Task: among 12 crystals that contain vanadium, find one whose formation energy is −1.203 eV/atom, within 0.060 eV/atom. Candidates are computed one after another. We use PBE in VASP.

The volumes per atom below are taken from earlier calculations, one per candidate.

```
candidate           volume per atom (Å³)
CsV2AuPt (P2_1/c)                  27.01
MgV4Ge11 (P4mm)                    17.19
V6Al2Fe4B (Fd-3m)                  12.17
V5Ni4Si4 (I4/m)                    12.43
VMnAlCo (F-43m)                    11.78
V6RuGe (Pm-3)                      13.54
Zr2V2WMo (C2/m)                    17.55
LuV4Si2 (P4_2/mnm)                 15.62
VSi2BiS2 (P4mm)                    17.77
MgV4Mn3O12 (Im-3)                  10.13
V2Ni2Pb (Pmc2_1)                   14.80
Ti2VMoN4 (Cm)                       9.58
```

We limit the rule to crystals that contain vanadium. For these, earlier results show that a larger volume per atom mostly means a higher formation energy. The next candidate is chosen accordingly. The search begins with Zr2V2WMo. It gives −0.103 eV/atom. The result lies above the target. So we move to a smaller volume per atom. Ti2VMoN4, with 9.58 Å³, gives −1.186 eV/atom. That is the crystal we wanted. The search took two runs.